## Finding the strain along [010] under uniaxial stress that gives Si2Ge3Sn3 (Pmm2) a chosen volume per atom

What strain along [010] under uniaxial stress brings the volume per atom of Si2Ge3Sn3 (Pmm2) to 26.41 Å³? We accept anything within 0.02 Å³ and find it with PBEsol calculations in VASP 6.6.1. The list of possible settings is short: -1, 0, +1 and +2 %. Nothing outside that list can be run.

We begin at 0 %, which gives 26.29 Å³. Here the physics tells us where to go: stretching a crystal usually gives it more volume. Our value is too low, so we step to +1 % and get 26.42 Å³. This is close enough to 26.41 Å³, and we can stop after two runs.